The target is a minimum direct gap of 0.880 eV, with a tolerance of 0.060 eV, and the candidates are 9 crystals that contain silicon. Their minimum direct gap is calculated individually with r2SCAN in GPAW.

The following table lists the candidates together with their mean nearest-neighbour distance, taken from earlier calculations.

\begin{tabular}{lrr}
\hline
candidate & structure & mean nearest-neighbour distance (Å) \\
\hline
TiSi3C4 & P-4m2 & 1.91 \\
Si7Ge & Amm2 & 2.36 \\
SiGe2 & I-4m2 & 2.42 \\
SiGe7 & Cmm2 & 2.42 \\
Si5Ge & Pmma & 2.36 \\
Si3Sn & P-4m2 & 2.44 \\
ZnCu2SiS4 & I-4 & 2.21 \\
SiO2 & Fd-3m & 1.61 \\
SiSnSe4 & I-4 & 2.33 \\
\hline
\end{tabular}

For crystals that contain silicon, previous calculations indicate that the minimum direct gap is mostly smaller where the mean nearest-neighbour distance is larger. The candidates are selected on this basis.

1. The first calculation, for Si3Sn, yields a minimum direct gap of 0.696 eV.
2. Since the value is too low, the search moves to a smaller mean nearest-neighbour distance and takes SiGe2 (2.42 Å), which yields 0.735 eV.
3. The value lies below the target. Choosing a smaller mean nearest-neighbour distance, the next candidate is Si7Ge at 2.36 Å, giving 0.855 eV.

This is the crystal that was looked for, and the search stops here.